I wanted to find the biaxial strain in the (110) plane at which the in-plane stress of InBN2 (P-4m2) reaches -3.62 GPa, within 0.40 GPa, using PBEsol calculations in VASP. Only the settings -1, -0.5, +0.5 and +1 % are open to me for calculations.

Starting point: +1 %, result 3.44 GPa. The value so far is too high. Since more stretching needs more tensile stress, I moved to -0.5 %, which gave -1.82 GPa.

A straight line through the last two runs reaches the target at about -1.01 %. The nearest available setting is -1 %, which gave -3.70 GPa. The result lies within the tolerance of the target, so no further runs are needed.